# Picking one of the crystals of three elements by its density

To find which of 9 crystals of three elements had a density of 11.9 g/cm³ (tolerance 0.3 g/cm³), I calculated the density candidate by candidate using the unnamed code with r2SCAN. Here is the mean atomic mass for each candidate, which was known beforehand.

| candidate | mean atomic mass (u) |
|---|---|
| Ti2CdSi (I4/mmm) | 59.1 |
| ZnCd2Pt (Pmm2) | 121.3 |
| La3ScO (Pm-3m) | 95.5 |
| YRu2Ge2 (I4/mmm) | 87.3 |
| ZrTa5C6 (P-3m1) | 89.0 |
| Ti2NbAl5 (P4/mmm) | 40.4 |
| Ti3Mo3Si4 (Amm2) | 54.4 |
| LiLaGe (P6_3mc) | 72.8 |
| SiGe3Sn2 (P3m1) | 80.6 |

In earlier results for crystals of three elements, the density was mostly higher when the mean atomic mass was higher, which I used to pick the next candidate.

First I calculated La3ScO. Its density was 5.9 g/cm³.

Too low, so I moved to a higher mean atomic mass and tried ZnCd2Pt, whose mean atomic mass is 121.3 u. The result was 11.7 g/cm³.

That matched the target of 11.9 g/cm³ within the tolerance, which made this crystal the answer.